Using PBEsol in Quantum ESPRESSO, we look for the pressure that gives HfO2 (P4_2/nmc) an elastic constant C11 of 441.1 GPa, within 2.0 GPa. We are restricted to the settings 0, 2.5, 5 and 7.5 GPa, since these are the only ones for which calculations can be run.

The search starts at 0 GPa, where the calculation gives 395.4 GPa. A value that is too low at the very edge of the range leaves only one side to search. Of the settings on that side, 5 GPa comes next. It gives 426.8 GPa. The last two runs, joined by a straight line, point to roughly 7.3 GPa. At 7.5 GPa, the nearest available setting, the result is 441.4 GPa. The target of 441.1 GPa is thus met within the tolerance, and the search ends.